**Search for a target mean nearest-neighbour distance among crystals of space group I4mm**

Among 11 crystals of space group I4mm, I want the one whose mean nearest-neighbour distance comes to 2.78 Å within 0.04 Å. The mean nearest-neighbour distance is calculated with PET-MAD-S 1.6 in UPET 0.3.1, candidate by candidate.

I already have the mean atomic mass for each of them:

```
candidate,mean atomic mass (u)
TiCu4W3,106.70
Rb2SnI4BrCl,101.40
Na4MgTe2BrCl,54.09
Ta2W2Mo,165.11
VWO5,44.97
W3MoO12,52.47
LaYCuS4,59.94
LaAl3Ag,65.55
In4BiP3,95.15
SrPd2AsP,81.27
HfTiNbN3,60.21
```

For crystals of space group I4mm, earlier results suggest that the mean nearest-neighbour distance is mostly larger where the mean atomic mass is higher. I pick candidates on that basis.

1. Run 1 is LaYCuS4, giving 2.49 Å.
2. Too low. I switch to a higher mean atomic mass, choosing In4BiP3 at 95.15 u: 2.72 Å.
3. Drawing a straight line through the last two points, I expect the target near a mean atomic mass of 104.34 u. I take TiCu4W3 (106.70 u) and get 2.59 Å.
4. Against the rule of thumb, TiCu4W3 takes me further from the target. The mean atomic mass alone does not decide it, and I go on. Since the value is too low, I pick Ta2W2Mo, whose mean atomic mass is higher at 165.11 u. Result: 2.76 Å.

This is the crystal sought. Search finished after four runs.